## Finding the pressure that gives PtMo3 (Pm-3n) its target volume per atom

We look for the pressure that gives PtMo3 (Pm-3n) a volume per atom of 15.025 Å³, to within 0.050 Å³, using LAK in VASP 6.6.1. The setup allows runs at 0, 5, 10 and 20 GPa and at no other settings.

We start at 0 GPa and get 16.079 Å³. So far the value is too high, and pressure lowers the volume per atom. This points to 10 GPa as the next setting. It gives 15.499 Å³. A straight line through the last two runs reaches the target at about 18.2 GPa. The nearest available setting is 20 GPa, and it gives 15.013 Å³. That lies close enough to 15.025 Å³, and the search ends after three runs.